At which share of Si replaced by Ge does SiC (wurtzite) attain a lattice parameter a of 3.1635 Å, within 0.0080 Å? PET-OMat-S calculations in UPET address this. The accessible settings are limited to 0, 16.7, 50, 83.3 and 100 %.

A first calculation at 100 % returns 3.2486 Å. Here the first setting, taken from one end of the range, gave too high a result. Consequently, the search moves to 83.3 %, which gives 3.2212 Å.

Next comes 50 %, the setting closest to the linear estimate of about 48 %. It gives 3.1683 Å. This lies within the tolerance of the target, so the search ends after three runs.